Sr2Ti3PbO9 (P4/mmm): lattice parameter a against pressure

The goal is a lattice parameter a of 3.893 Å for Sr2Ti3PbO9 (P4/mmm), within 0.005 Å. The setting varied is the pressure. Calculations use r2SCAN in VASP. Calculations are restricted to the settings 0, 4, 8 and 16 GPa.

The first run is at 0 GPa. It gives 3.921 Å. The value so far is too high. Since pressure usually shortens the lattice parameters, the next setting is taken from the side this points to. That setting is 4 GPa. It gives 3.895 Å. The result matches the target of 3.893 Å within the tolerance. No further runs are needed.